Al2CuAg2Ir (P-4m2): pressure needed for a given volume per atom

The pressure is sought at which the volume per atom of Al2CuAg2Ir (P-4m2) comes to 17.5 Å³, to within 0.1 Å³. Runs use PBEsol with VASP. The answer is limited to the computed settings, which are 0, 4, 8, 12 and 16 GPa.

The search begins at 8 GPa with a result of 16.5 Å³. The value so far is too low. Since pressure lowers the volume per atom, the next run uses 4 GPa, which gives 16.9 Å³.

A linear estimate through the last two points gives about −2.0 GPa, so the next run is at 0 GPa. It yields 17.5 Å³. The result meets the target of 17.5 Å³ within the tolerance. The search is complete.

The table below gives every run in the order it was made.

```
pressure (GPa)  volume per atom (Å³)
8                               16.5
4                               16.9
0                               17.5
```